## Finding a target minimum direct gap among crystals of space group C2/m that contain oxygen

Which of these 11 crystals of space group C2/m that contain oxygen has a minimum direct gap of 3.70 eV, to within 0.10 eV? We find out by calculating candidates one after another with r2SCAN in the unnamed plane-wave code.

We already have the formation energy of every candidate from earlier calculations. The table sums it up.

| candidate | formation energy (eV/atom) |
|---|---|
| Ti3Pb2O8 | −2.7081 |
| ThTi2O6 | −3.6211 |
| LaGa2Ag3O6 | −1.6476 |
| LiCu7O4 | −0.6639 |
| LiNbO3 | −2.7382 |
| Zr2N2O | −2.3524 |
| Sr4SnPbO8 | −2.4310 |
| ScGa2Cu3O6 | −1.8466 |
| LaMg2TaO6 | −3.0876 |
| BaMg2Hg3O6 | −1.6588 |
| GaIn2Cu3O6 | −1.3735 |

Earlier work on crystals of space group C2/m that contain oxygen gives a useful rule of thumb: higher formation energy, mostly smaller minimum direct gap. That is what steers the next pick. Our first run is on Zr2N2O, which gives 2.41 eV. Since the value is too low, we try ThTi2O6, which has a lower formation energy of −3.6211 eV/atom. Result: 3.70 eV. That matches the target of 3.70 eV, and the search ends with this crystal.